The question is at what shear strain ε_xy the energy above the undeformed crystal of Pt (fcc) reaches 2.2 meV/atom, to within 0.3 meV/atom. It is answered by calculations with PBEsol in the unnamed code. Runs can only be done at +0.29, +0.57, +0.86, +1.14, +1.43, +1.71 and +2 %. Nothing in between is available.

At +0.57 % the calculation returns 0.5 meV/atom. +0.86 % was chosen next because the energy rises as the crystal is deformed further and the last value was too low. It comes out at 1.2 meV/atom. That step helped but fell short, and the next run goes on to +1.43 %. Result: 3.4 meV/atom. Between +0.86 % and +1.43 % the value passes the target, so +1.14 % is tried next. Result: 2.1 meV/atom. That meets the target: +1.14 %, with 2.1 meV/atom, after four runs in all.